Using PBE in GPAW 26.7.0, we will search for the share of Ge replaced by Pb at which the lattice parameter c of GeSiC2 (P3m1) comes to 5.309 Å, allowing a deviation of 0.030 Å. Before you choose, check which settings are available. The calculations exist only for 0, 33.3, 66.7 and 100 %.

At 0 %, the first run comes out at 5.228 Å. Because we started at an extreme setting and the result was too low, there is only one direction left to go. Next comes 66.7 %, which gives 5.519 Å. Using a straight line through the two latest results, the estimate is about 19 %. The closest setting we can use is 33.3 %, and it yields 5.361 Å. At the end we have to accept that no setting fits. The target, 5.309 Å, falls between the results for the neighbouring settings 0 % and 33.3 %, and neither is within the tolerance. Closest is 33.3 %, at 5.361 Å. If we join the two results with a straight line, it crosses the target at about 20 %.